At what pressure does the lattice parameter a of LiAl (Fd-3m) reach 6.02 Å, within 0.01 Å? We answer this with LDA calculations in GPAW 26.7.0. Only a fixed set of settings can be run: 0, 2.5, 5 and 7.5 GPa.

The first try is at 0 GPa, and it gives 6.26 Å.

The last value was too high. Since pressure usually shortens the lattice parameters, the right move is toward 5 GPa. The result there is 6.09 Å.

The linear estimate from the last two runs is about 7.1 GPa. The nearest setting is 7.5 GPa. There we get 6.03 Å.

The search ends here, after three runs, since this result meets the target within the tolerance.

The following table sums up the runs. Rows follow the order in which they were made.

```json
[
  {"pressure (GPa)": 0, "a (Å)": 6.26},
  {"pressure (GPa)": 5, "a (Å)": 6.09},
  {"pressure (GPa)": 7.5, "a (Å)": 6.03}
]
```